The question is which biaxial strain in the (0001) plane gives GaInN2 (R-3m) a density of 8.158 g/cm³, within 0.020 g/cm³. It is answered by calculations with PBEsol, carried out in SIESTA 5.4.2. Calculations are available only at the following settings: -3.6, -2.4, -1.2 and 0 %.

The first run, at 0 %, gives 7.872 g/cm³.
It is known that stretching a crystal usually lowers its density. With the current value too low, the next run therefore uses -2.4 % and returns 8.171 g/cm³.
This is within the tolerance, and the search ends after two runs.
An interpolation between the runs places exactly 8.158 g/cm³ at about -2.30 %.